Setting the density of Ba2HfTiO6 (Fm-3m) by variation of biaxial strain in the (001) plane

For Ba2HfTiO6 (Fm-3m), the biaxial strain in the (001) plane is sought at which the density equals 7.597 g/cm³ to within 0.020 g/cm³. The density is calculated with PBEsol using VASP. Only the settings -3, -2, -1 and 0 % were available for the calculations.

Starting at 0 %, the calculation yielded 7.428 g/cm³.

Given that stretching a crystal usually lowers its density, a value that is too low indicates on which side the next setting should lie. Accordingly, -1 % was chosen and gave 7.532 g/cm³.

A linear estimate from the last two results places the target near -1.6 %. The run at -2 %, the closest setting available, gave 7.636 g/cm³.

No available setting gives a result within the tolerance. The two settings on either side of the target of 7.597 g/cm³ are -2 % and -1 %, and the closer of them is -2 %, which gave 7.636 g/cm³. Linear interpolation between their results indicates a setting of about -1.6 %.